Finding the biaxial strain in the (0001) plane that gives CoIr (NiAs type) a chosen net spin moment per atom

We want the net spin moment per atom of CoIr (NiAs type) at 0.950 μB, within 0.006 μB. Calculations with PBE in SIESTA 5.4.2 tell us which biaxial strain in the (0001) plane achieves this. Runs are available at 0, +1.2, +2.4 and +3.6 % and at no other setting, so the answer must be one of these.

A first calculation at +2.4 % gives 0.993 μB. The result is above the target. To find the direction, we run at +1.2 % as well, and obtain 0.950 μB. That value lies close enough to the target, 0.950 μB, and we stop after two runs.